The question is at which biaxial strain in the (001) plane the maximum zone-centre phonon frequency without LO shift of KNbO3 (P4mm) equals 546.03 cm⁻¹, to within 3.00 cm⁻¹. It is answered by LDA calculations carried out in VASP 6.6.1. Runs are available only at the following settings: 0, +0.75, +1.5 and +2.25 %.

First run: setting 0 %, result 568.90 cm⁻¹. Run 1 was made at an extreme setting, and its result was too high. The search therefore continues on one side only, with +1.5 %. Result: 535.26 cm⁻¹. A straight line through the last two runs reaches the target at about +1.02 %. The nearest available setting is +0.75 %, which gives 552.20 cm⁻¹. +0.75 % and +1.5 % are neighbouring settings, and the target of 546.03 cm⁻¹ lies between their results. Neither result is within the tolerance. The closer one is obtained with +0.75 %: 552.20 cm⁻¹. Linear interpolation between the two results reaches the target at about +1.02 %.